Biaxial strain in the (0001) plane needed for a given volume per atom in ZnS (R3m)

At which biaxial strain in the (0001) plane does ZnS (R3m) reach a volume per atom of 20.6 Å³, within 0.1 Å³? Runs with Stillinger-Weber in LAMMPS answer this. Runs are possible only at 0, +1.5, +3 and +4.5 %.

Starting at +1.5 %: 20.0 Å³.

Current result: too low. Because stretching a crystal usually gives it more volume, +4.5 % is the setting to try next. The run gives 20.6 Å³.

This result is close enough to 20.6 Å³, and the search ends.